Search among crystals that contain sodium for a target effective hole mass

This section records a search among 11 crystals that contain sodium for one with an effective hole mass of 0.207 mₑ, within 0.030 mₑ. Each candidate was calculated in turn with LDA in SIESTA. I start from the band gaps obtained in earlier calculations, which the table below gives for each candidate.

```
candidate            band gap (eV)
RbNaPb2Br6 (P4/mmm)           1.24
NaLi5Sb2 (P3m1)               0.55
NaLiCl2 (P4/mmm)              5.65
NaLi2Sb (P6_3mc)              0.76
BaNaP (P-62m)                 0.69
NaTlI2 (P4/mmm)               1.59
NaLi5Bi2 (P3m1)               0.48
KNaLi2Te2 (Pccm)              2.40
NaLi5Br2Cl4 (C2/m)            5.36
NaLiTe (P4/nmm)               2.32
NaLi5As2 (P3m1)               0.76
```

I relied on a trend seen in earlier results for crystals that contain sodium: where the band gap is larger, the effective hole mass is mostly larger as well.

1. The first candidate is NaLi5As2, and its effective hole mass comes out as 0.488 mₑ.
2. That is too high, so I turned next to a crystal with a smaller band gap: NaLi5Sb2, whose band gap is 0.55 eV. It gives 0.447 mₑ.
3. The result lies above the target, so the next candidate was NaLi5Bi2, with a smaller band gap of 0.48 eV. Its result is 0.219 mₑ.

This crystal meets the target of 0.207 mₑ, and I ended the search here.